This search looks for a crystal with an electron affinity of 2.6 eV, within 0.1 eV, among 10 films that contain oxygen. Each candidate in turn gets a PBEsol calculation in Quantum ESPRESSO. For each candidate, earlier calculations supply the band gap, shown in the table that follows.

| candidate | crystal structure | film | band gap (eV) |
|---|---|---|---|
| TaCuO3(11-20) | R-3c | 7.8 Å | 1.372 |
| Bi2O3(001) | Pccn | 5.6 Å | 1.548 |
| YVO4(110) | I4_1/amd | 10.0 Å | 2.746 |
| Al4SiO8(001) | C2/m | 14.8 Å | 2.624 |
| CaAlInO4(11-20) | R3m | 8.5 Å | 1.967 |
| BeO(10-10) | wurtzite | 4.7 Å | 5.480 |
| Mg2ZnSnO4(110) | I4mm | 8.7 Å | 2.009 |
| Sr3Al2O6(101) | I4/mmm | 11.0 Å | 2.309 |
| ZrO2(100) | – | 8 Å, O at the surface | 3.588 |
| Al2O3(100) | C2/m | 17.2 Å | 4.341 |

The choice follows a trend in earlier results for films that contain oxygen: where the band gap is larger, the electron affinity is mostly smaller. We start with Bi2O3(001), which gives 5.0 eV. The result lies above the target. We move to a larger band gap and take Al2O3(100) (4.341 eV), which yields 2.5 eV. This crystal matches the target of 2.6 eV, so no further candidate is needed.